Using PET-OMat-S in UPET, we calculate the strain normal to the plane of SnSiO4 (Pmn2_1) at several settings of the biaxial strain in the (001) plane, looking for the one that gives 1.14 % within 0.10 %. Runs are available at -1, -0.5, +0.5 and +1 % and at no other settings.

The first run, at +0.5 %, gives -0.53 %. Our current value is too low. Because a crystal that is stretched in a plane usually gets thinner across it, the next run uses -0.5 %, and the result is 0.54 %. Drawing a straight line through the last two results, we expect the target near -1.06 %. We run at -1 %, the closest setting we can use, and get 1.10 %. This result is close enough to the target, so the search stops after three runs.